## Target band gap in crystals that contain fluorine

Target: a band gap of 1.2 eV, within 0.3 eV. Candidates: 13 crystals that contain fluorine. Method: HSE06@PBE in GPAW 26.7.0, one candidate at a time. Structure relaxation was done with r2SCAN+D3(BJ) prior to the calculations listed here. Known mean atomic mass of each candidate:

| candidate | structure | mean atomic mass (u) |
|---|---|---|
| SrBiS2F | P4/nmm | 75.94 |
| K2CdCl2F2 | P4/mmm | 42.79 |
| AuSbF4 | Cmmm | 65.79 |
| BrF3 | Cmc2_1 | 34.22 |
| Na4SrTe2F2 | P4/mmm | 52.53 |
| Li2MgHgF6 | P4/mmm | 35.28 |
| AlAuF4 | Cmmm | 49.99 |
| SF6 | Im-3m | 20.86 |
| K2CdBr2F2 | P4/mmm | 55.49 |
| SbF5 | P6_3/mmc | 36.12 |
| PF5 | P6_3/mmc | 20.99 |
| K2CdI2F2 | P4/mmm | 68.91 |
| SnH4N2F2 | C2/m | 20.97 |

The choice follows a trend seen in earlier results for crystals that contain fluorine. When the mean atomic mass is higher, the band gap is mostly smaller. The first candidate is Li2MgHgF6. Its band gap comes out as 1.8 eV. This is too high. So a crystal with a higher mean atomic mass is next: SbF5, with 36.12 u. It gives 6.6 eV. The result for SbF5 does not follow the rule of thumb. So mean atomic mass does not explain everything. The search continues. Since the result lies above the target, the next candidate has a higher mean atomic mass. It is K2CdI2F2, at 68.91 u, and it gives 3.6 eV. The result is above the target. Next is SrBiS2F, whose mean atomic mass is higher, at 75.94 u. It gives 1.1 eV. This crystal is the match. The search took four runs.